Goal: a density of 6.839 g/cm³ for Hf3Se2S4 (P-3m1), within 0.020 g/cm³, by adjusting the biaxial strain in the (0001) plane. All runs use LDA in GPAW. Runs are possible at -1, 0, +1 and +2 %, and at no settings outside this list.

Starting at 0 %, I get 7.059 g/cm³.

At this point the result was too high. It is known that stretching a crystal usually lowers its density, so the next run used +2 % and gave 6.846 g/cm³.

That is within the tolerance, so the search stops here.